Finding the biaxial strain in its plane at which PbBr2 (single layer) reaches a target mean nearest-neighbour distance

At which biaxial strain in its plane does the mean nearest-neighbour distance of PbBr2 (single layer) reach 3.0495 Å, within 0.0020 Å? We answer this with MS2 calculations in VASP. We can only run the calculation at 0, +1.2, +2.4 and +4.8 %. No other settings are available.

Our first calculation is at 0 %. It yields 3.0343 Å. So far the result is too low. Because stretching a crystal usually moves its atoms apart, the next setting is +1.2 %. It gives 3.0418 Å. Fit a straight line to the last two points. It predicts the target at about +2.4 %. So we try +2.4 %, which gives 3.0500 Å. This is close enough to 3.0495 Å. The search ends after three runs.